Choice of the share of Se replaced by S for a given lattice parameter c of CuSe2 (Pnnm)

Calculations with PBEsol in SIESTA 5.4.2 are used to find at which share of Se replaced by S the lattice parameter c of CuSe2 (Pnnm) comes to 3.761 Å, within 0.003 Å. Calculations can be done at 0, 6.25, 12.5 and 25 % only.

We start at 6.25 %. The result is 3.748 Å. The value is too low, and the direction is not yet known. A run at 0 % gives 3.760 Å. This is within the tolerance, so the search ends.